Among 12 crystals that contain aluminium, which one reaches an effective electron mass of 0.21 mₑ, within 0.01 mₑ? We calculate the effective electron mass with LDA in GPAW, candidate by candidate. Before these calculations, all structures had been relaxed with r2SCAN. The minimum direct gap of every candidate is known from earlier calculations. Here they are.

| candidate | minimum direct gap (eV) |
|---|---|
| AlIn3AsP3 (P3m1) | 0.408 |
| Al4Ga2As3P3 (Pm) | 1.307 |
| YAlAs2 (P3m1) | 1.180 |
| AlIn2As2P (I-4m2) | 0.434 |
| AlGa2As3 (Cm) | 0.627 |
| AlInHgTe2S2 (C2) | 0.673 |
| LuAlGa2Se6 (R3) | 0.402 |
| Al2Ga3InN6 (Cm) | 1.727 |
| AlBN2 (P-4m2) | 3.039 |
| AlGaCdTe4 (I-4) | 1.383 |
| Al3InO6 (R3) | 3.748 |
| LuAlGa2S6 (R3) | 1.125 |

The trend holds within crystals that contain aluminium. Earlier results link a larger minimum direct gap to a larger effective electron mass in most cases. So the minimum direct gap guides the choice.

The search begins with AlGaCdTe4, which gives 0.13 mₑ.

We are below the target. We pick a crystal with a larger minimum direct gap. That is Al2Ga3InN6, with 1.727 eV, and it gives 0.21 mₑ.

This is the crystal we wanted. No further candidates are needed.